**Search among crystals of space group Cm for a target effective electron mass**

Which of 14 crystals of space group Cm reaches an effective electron mass of 0.066 mₑ? A deviation of up to 0.010 mₑ is accepted. The candidates are calculated one after the other, using PBEsol in GPAW 26.7.0. The minimum direct gap of each candidate is known from earlier calculations. The values are listed below.

| candidate | minimum direct gap (eV) |
|---|---|
| YScIn2N4 | 1.3 |
| Zn4S3O | 0.7 |
| ZnCd3Se4 | 0.6 |
| Na2MgSnSe3S | 1.1 |
| ScAlGa2O6 | 3.1 |
| Hf2Pt2SeS7 | 0.8 |
| Ti2SnPb3O9 | 2.6 |
| Mg3CdO4 | 1.5 |
| MgZn5O6 | 1.0 |
| Zn4TeS3 | 0.9 |
| Al2InAs3 | 1.0 |
| Si5PbC6 | 1.0 |
| Sr4IBr7 | 4.0 |
| In4AsP3 | 0.4 |

Earlier results cover crystals of space group Cm. Within this group, the effective electron mass is mostly larger when the minimum direct gap is larger. This trend guides the next choice.

First, Sr4IBr7 is tried. Its effective electron mass is 0.332 mₑ. The last result is too high. A crystal with a smaller minimum direct gap is next. This is ScAlGa2O6, with a minimum direct gap of 3.1 eV. It gives 0.337 mₑ. The rule of thumb fails for ScAlGa2O6. Its result lies further from the target. Other factors besides the minimum direct gap matter. Since the value is too high, Mg3CdO4 follows. Its minimum direct gap of 1.5 eV is smaller. The calculation gives 0.292 mₑ. Since the value is too high, Hf2Pt2SeS7 follows. Its minimum direct gap of 0.8 eV is smaller. The calculation gives 0.409 mₑ. The step to Hf2Pt2SeS7 went the wrong way. The minimum direct gap is therefore not the only factor. Since the value is too high, In4AsP3 follows. Its minimum direct gap of 0.4 eV is smaller. The calculation gives 0.034 mₑ. By a straight line through the last two points, the target needs a minimum direct gap of about 0.4 eV. Of the remaining crystals, ZnCd3Se4 is closest with 0.6 eV. It yields 0.062 mₑ. This crystal is the one sought. The search ends after six runs.